Which of the crystals of space group I-4m2 has the wanted minimum direct gap

Using LDA in GPAW, candidates among 11 crystals of space group I-4m2 are calculated one by one until one has a minimum direct gap within 0.1 eV of 2.4 eV.

For each candidate, earlier calculations provide the volume per atom:

```
candidate,volume per atom (Å³)
MgHg2Te3,32.9
Mg2CdS3,22.4
AlIn2Sb3,31.4
Al2BP3,16.9
TiSiO4,9.9
GaB2P3,13.9
AlGa2Sb3,27.9
ZrSiO4,11.1
LuTaO4,13.8
Ga2InN3,12.6
Hf2TiSiO8,11.1
```

Since earlier results for crystals of space group I-4m2 mostly pair a larger volume per atom with a smaller minimum direct gap, this trend directs the search.

1. For AlIn2Sb3, the first candidate, the calculation gives 0.3 eV.
2. Since the value is too low, the search moves to a smaller volume per atom. The choice is Al2BP3 (16.9 Å³), which gives 0.8 eV.
3. The result lies below the target, so TiSiO4, whose volume per atom is smaller at 9.9 Å³, is tried. It gives 2.4 eV.

The calculation for TiSiO4 gives 2.4 eV, which meets the target. In total, three runs were made.